The task was to identify which of 9 crystals of space group P3m1 has a density of states near the Fermi level of 0.53 states/eV per atom within 0.02 states/eV per atom. The density of states near the Fermi level was computed successively for individual candidates with LDA in GPAW. These calculations were performed on structures relaxed earlier with rVV10.

The following table gives the known mean atomic mass of each candidate.

```
candidate    mean atomic mass (u)
CdGe2SnO5                    50.7
ReMoTe2S2                   100.2
PtMoTe2S2                   101.7
TaMoTe3S                    115.3
TiC                          29.9
Si3Ge2Sn2C3                  50.3
Si3Sn2Pb2C3                  77.2
HfSi3Ge2C2                   54.0
Si3GeSnC3                    39.0
```

For crystals of space group P3m1, earlier results indicate that the density of states near the Fermi level is mostly higher where the mean atomic mass is higher. The search made use of this relation. The search started with Si3Ge2Sn2C3, whose density of states near the Fermi level comes out as 0.15 states/eV per atom. As the result falls short of the target, we turned to a crystal with a higher mean atomic mass, namely PtMoTe2S2 (101.7 u), which yields 0.59 states/eV per atom. Linear estimation from the two most recent results points to a mean atomic mass of about 94.7 u. Among the remaining crystals, ReMoTe2S2, with 100.2 u, is closest and gave 0.53 states/eV per atom. The result lies within the tolerance, and this crystal is therefore the one sought.